In this part we want to find which of 14 crystals of space group I-42m has a mean nearest-neighbour distance of 2.646 Å, within 0.010 Å. The mean nearest-neighbour distance is calculated for one candidate at a time with HSE06 in the unnamed code.

To guide the search, the table shows the known mean atomic mass of each candidate.

| candidate | mean atomic mass (u) |
|---|---|
| Zn2GaCuTe4 | 97 |
| ZnAg2SnS4 | 66 |
| LiAlCd2Se4 | 72 |
| MgAg2SiSe4 | 73 |
| Cu2HgGeTe4 | 114 |
| AlCd2AgO4 | 53 |
| Cu2HgGeS4 | 66 |
| Ag2HgSiTe4 | 119 |
| AlCd2AgSe4 | 84 |
| Zn2GaAgSe4 | 78 |
| Cu2HgPbTe4 | 131 |
| Al2CuAgTe4 | 92 |
| CdCu2GeTe4 | 103 |
| Zn2InCuS4 | 55 |

Among crystals of space group I-42m, earlier results show that a larger mean nearest-neighbour distance is mostly found where the mean atomic mass is higher. This guided our choice. The first candidate is CdCu2GeTe4, and its mean nearest-neighbour distance comes out as 2.628 Å. Since this is too low, the next candidate should have a higher mean atomic mass. We chose Cu2HgGeTe4 (114 u) and got 2.624 Å. For Cu2HgGeTe4, the result moved away from the target, against the rule of thumb, so the mean atomic mass is not all that counts. We carried on with the search. Since the value is too low, Ag2HgSiTe4 follows, with its higher mean atomic mass of 119 u. The result is 2.640 Å. Since this is within the tolerance of the target, we can stop here.